The task is to find the biaxial strain in the (001) plane that gives LuIr (CsCl type) a volume per atom of 18.39 Å³ within 0.01 Å³. Each run is a PBEsol calculation in GPAW. We can run the calculations at -0.5, 0, +0.5 and +1 % and at no other setting.

The first run, at 0 %, gives 18.20 Å³.

So far the value is too low. The next setting follows from the fact that stretching a crystal usually gives it more volume, which points to +1 %. Its result is 18.39 Å³. That meets the target within the tolerance, and the search ends there.